# Protocol: selecting one of the films that contain aluminium by its band gap

The question is which of 10 films that contain aluminium has a band gap of 0.8 eV, within 0.1 eV. I calculate the band gap for one candidate at a time with PBEsol in VASP 6.6.1.

Before starting, I collect the known mean nearest-neighbour distance of each candidate from earlier calculations in a table.

| candidate | crystal structure | film | mean nearest-neighbour distance (Å) |
|---|---|---|---|
| Al2CuIr(110) | Cmme | 4.3 Å | 2.491 |
| AlGaO3(11-20) | R3m | 7.7 Å | 1.837 |
| AlGa2AsP2(010) | Cm | 5.9 Å | 2.357 |
| AlB3As2P2(010) | Cm | 8.5 Å | 2.032 |
| Al4CuRu(100) | I422 | 11.9 Å | 2.492 |
| Sc2AlN3(100) | Cmc2_1 | 16.0 Å | 1.965 |
| AlGa4AsP4(100) | Imm2 | 3.9 Å | 2.300 |
| AlGaCu2O4(10-10) | P-3m1 | 5.0 Å | 1.850 |
| AlCoNiRu(110) | F-43m | 4.1 Å | 2.430 |
| TiAl2(001) | Cmcm | 3.8 Å | 2.688 |

I guide the choice by a trend seen in earlier results for films that contain aluminium: those with a larger mean nearest-neighbour distance mostly have a smaller band gap.

For the first candidate, TiAl2(001), the result is 0.0 eV.

Too low. The next candidate has a smaller mean nearest-neighbour distance: AlGa2AsP2(010) (2.357 Å). The result is 0.3 eV.

Since the result falls short of the target, I choose AlB3As2P2(010), with a smaller mean nearest-neighbour distance of 2.032 Å. It yields 0.4 eV.

With the result below the target, I go to a smaller mean nearest-neighbour distance and calculate AlGaO3(11-20) (1.837 Å). It gives 2.1 eV.

From a straight line through the previous two points, I expect the target at a mean nearest-neighbour distance of roughly 1.986 Å. I calculate Sc2AlN3(100) (1.965 Å), the nearest one left, and obtain 0.9 eV.

With this crystal the target is met, and I end the search after five runs.